The search varies the pressure until the density of Si3Sn (P3m1) matches 3.804 g/cm³ within 0.020 g/cm³, using r2SCAN in VASP. Runs are possible at 0, 1.5, 3 and 6 GPa only.

At 0 GPa, the first calculation gives 3.614 g/cm³. The value so far is too low. Since pressure raises the density, the search moves to 3 GPa, which gives 3.751 g/cm³. Continuing the same way, the search tries 6 GPa, which yields 3.874 g/cm³. No available setting meets the target of 3.804 g/cm³. It lies between the results for the neighbouring settings 3 GPa and 6 GPa, neither of which comes close enough. The nearer one, 3 GPa, gives 3.751 g/cm³, and linear interpolation places the target near 4.3 GPa.